Crystals that contain magnesium screened by minimum direct gap

The aim is to find, among 12 crystals that contain magnesium, one with a minimum direct gap of 0.5 eV, within 0.1 eV. Candidates are calculated one after another with PBEsol in Quantum ESPRESSO. The table below gives the mean nearest-neighbour distance of every candidate, taken from earlier calculations.

| candidate | mean nearest-neighbour distance (Å) |
|---|---|
| MgWO4 (Cmcm) | 1.8273 |
| Mg4ZnO5 (C2/m) | 2.1034 |
| MgZn4Te3Se2 (I-4m2) | 2.5588 |
| MgCN2 (P6_3/mmc) | 1.4717 |
| Mg2VBO6 (R3) | 1.6468 |
| MgCd2Te3 (P6_3mc) | 2.8028 |
| LiMgBi (half-Heusler) | 2.9253 |
| MgS (rock salt) | 2.5902 |
| Mg2TeS (R3m) | 2.5347 |
| NaMgF3 (cubic perovskite) | 2.1153 |
| MgSiAs2 (Pna2_1) | 2.4122 |
| Mg2TeSe (R-3m) | 2.8096 |

Earlier results for crystals that contain magnesium show that those with a larger mean nearest-neighbour distance mostly have a smaller minimum direct gap. This guides the choice of the next candidate.

The first candidate is MgZn4Te3Se2. Its minimum direct gap comes out as 1.1 eV.

That is too high, so the next candidate has a larger mean nearest-neighbour distance: MgCd2Te3, with 2.8028 Å. It gives 1.1 eV.

Since the value is too high, LiMgBi is chosen next for its larger mean nearest-neighbour distance, 2.9253 Å. It gives 0.5 eV.

This crystal is the one that was looked for, and the search ends after three runs.